Which value of the strain along [0001] under uniaxial stress gives Ga2O3 (R-3c) the wanted transverse strain

Using LDA in SIESTA, we searched for the strain along [0001] under uniaxial stress at which Ga2O3 (R-3c) has a transverse strain of -0.425 %, within 0.050 %. Only -2, -1, +1 and +2 % are available as settings for the runs.

Starting at -1 %, we obtain 0.239 %. It is known that a crystal that is stretched in one direction usually shrinks across it. The result so far was too high, so the next setting was +1 %. This gave -0.234 %. The linear estimate is +1.8 %. The nearest setting we can use is +2 %. It gives -0.457 %. The target was -0.425 %, and this result is within the tolerance. The search ended after three runs.